## Finding the pressure that gives Ni3PtSi3Ge (Pm) the wanted lattice parameter a

The aim of this search is the pressure that brings the lattice parameter a of Ni3PtSi3Ge (Pm) to 5.27 Å within 0.01 Å. All runs use PBE in CP2K. My runs are restricted to 0, 3, 6 and 9 GPa.

I started at 3 GPa, which gives 5.29 Å. The value so far was too high. Since pressure usually shortens the lattice parameters, I moved to 6 GPa, on the side this points to, and obtained 5.27 Å. This result lies within the tolerance, and I ended the search at this point.